Calculations with r2SCAN in the unnamed plane-wave code were made, one candidate at a time, to find which of 9 crystals of space group R-3m that contain nitrogen reached a phonon-limited resistivity at 300 K of 12.8 μΩ cm, within 1.0 μΩ cm.

Values of the Fermi velocity for all candidates came from earlier calculations and are shown below.

| candidate | mean Fermi velocity (×10⁵ m/s) |
|---|---|
| LaZrN2 | 7.373 |
| LuZrN2 | 8.360 |
| Ti2AlN | 3.542 |
| Mg2InN | 5.768 |
| Zr2CN | 8.542 |
| YZrN2 | 8.392 |
| Zn2InN | 5.941 |
| InCd2N | 5.368 |
| Hf2CN | 9.379 |

Earlier results for crystals of space group R-3m that contain nitrogen showed that those with a higher Fermi velocity mostly had a lower phonon-limited resistivity at 300 K, and this guided the choice of candidates.

For the first candidate, LuZrN2, the calculation gave a phonon-limited resistivity at 300 K of 14.4 μΩ cm.

To bring the value down, the search moved to a higher Fermi velocity: YZrN2, with 8.392 ×10⁵ m/s, gave 13.9 μΩ cm.

Since the result was too high, the next candidate was chosen with a higher Fermi velocity. This was Zr2CN (8.542 ×10⁵ m/s), which gave 12.8 μΩ cm.

This crystal therefore matched the target of 12.8 μΩ cm, and the search was complete after three runs.